**Finding the right density among crystals of two elements**

Which of 13 crystals of two elements has a density of 3.9 g/cm³, to within 0.2 g/cm³? To find out, the density is calculated for one candidate at a time with RPBE in VASP 6.6.1.

For every candidate, the mean atomic mass is known in advance:

| candidate | mean atomic mass (u) |
|---|---|
| LiF (rock salt) | 13 |
| GaAs (zinc blende) | 72 |
| TaF3 (ReO3 type) | 59 |
| ScSi2 (P6/mmm) | 34 |
| ZrB (P4/mmm) | 51 |
| AlN (rock salt) | 20 |
| BiTe (R-3m) | 168 |
| CaF2 (fluorite) | 26 |
| AlCl (rock salt) | 31 |
| GaSb (I-4m2) | 96 |
| Al2Cu (P4/mmm) | 39 |
| Cu3O2 (I4/mmm) | 45 |
| InPd (rock salt) | 111 |

For crystals of two elements, past results indicate that the mean atomic mass and the density tend to rise together. A higher mean atomic mass therefore points to a higher density, which informs the next choice.

The search opens with GaSb, and the result is 6.4 g/cm³. That is too high, so the next candidate should have a lower mean atomic mass: Cu3O2, with 45 u. It gives 5.8 g/cm³. To bring the value down, the next choice has a lower mean atomic mass: LiF, at 13 u, giving 2.4 g/cm³. A linear estimate from the two latest results places the target at about 27 u in mean atomic mass. CaF2, at 26 u, is the closest remaining candidate, giving 2.9 g/cm³. To bring the value up, the next choice has a higher mean atomic mass: Al2Cu, at 39 u, giving 3.9 g/cm³. With that result, the search has found its crystal, after five runs.